The biaxial strain in the (0001) plane at which the mean nearest-neighbour distance of CsMnI3 (P6_3/mmc) reaches 3.149 Å, within 0.002 Å, is sought by calculations with PBE in GPAW 26.7.0. Calculations are available for -3.6, -2.4, -1.2 and 0 % only.

A first run at 0 % gives 3.163 Å. It is known that stretching a crystal usually moves its atoms apart. As the current value is too high, -2.4 % is run next and gives 3.137 Å. From the last two runs, a straight line suggests about -1.3 %. The closest setting available is -1.2 %, which yields 3.150 Å. This result lies within the tolerance, so no further runs are made.

Each run described above is listed in the table, in order of execution.

| strain (%) | mean nearest-neighbour distance (Å) |
|---|---|
| 0 | 3.163 |
| -2.4 | 3.137 |
| -1.2 | 3.150 |